**Candidates from crystals that contain oxygen for a required band gap**

The task is to pick out, from 11 crystals that contain oxygen, a crystal whose band gap is 5.8 eV within 0.2 eV. Candidates are run one after another with AM05 in ABINIT. The crystal structures used here come from relaxations done with PBE.

The mean atomic mass of each candidate is already known:

```
candidate,mean atomic mass (u)
HfSiO4 (Cmmm),45.1
AlAsO4 (I-4),27.7
LuNbO4 (P-4m2),55.3
ZrO2 (I4_1/amd),41.1
KMoO4 (I4_1/a),33.2
SnSiO4 (Cmmm),35.1
BaTaO3 (cubic perovskite),73.3
CaTi2SnO6 (P4/mmm),35.1
AlNO4 (I-4),17.5
Mg3HgO4 (Cmmm),42.2
AlPO4 (I-4),20.3
```

Within crystals that contain oxygen, earlier results suggest that a higher mean atomic mass mostly means a smaller band gap. Candidates picked with that in mind.

Run 1: CaTi2SnO6, with a band gap of 1.6 eV. Going to a lower mean atomic mass because the value is too low: AlNO4, mean atomic mass 17.5 u, result 5.7 eV. Target reached: AlNO4 gives 5.7 eV. Done in two runs.